Matching a required mean nearest-neighbour distance within a set of crystals that contain hafnium

Calculations with PET-MAD-S 1.6 in UPET 0.3.1 were run one candidate at a time to find which of 13 crystals that contain hafnium gives a mean nearest-neighbour distance of 3.158 Å within 0.030 Å.

The candidates and their known mean atomic mass were as follows.

```
candidate	structure	mean atomic mass (u)
HfNbW4C6	P3m1	89.9
HfSi2O6	C2	36.7
Hf2Pt2SeS7	Cm	87.5
ScHfV2W2	Imm2	115.5
ZrHf	Cm	134.9
HfO2	fluorite	70.2
Hf4SeS7	R3m	84.8
HfSiGe2	P3m1	88.0
HfNbO4	Pc	55.9
Hf2Si3Ge5	I-4m2	80.4
Hf4Ta2NbC7	C2/m	89.5
HfRuTe	half-Heusler	135.7
HfNbN2	Pmma	74.9
```

Among crystals that contain hafnium, earlier data showed mean atomic mass and mean nearest-neighbour distance mostly rising together: a higher mean atomic mass usually meant a larger mean nearest-neighbour distance. Candidates were picked accordingly.

Run one was done for Hf4SeS7 and gave 2.559 Å.

Since the value fell short of the target, ZrHf was chosen for its higher mean atomic mass of 134.9 u. The result was 3.154 Å.

The search ended with ZrHf, whose result of 3.154 Å met the target. It required two runs in all.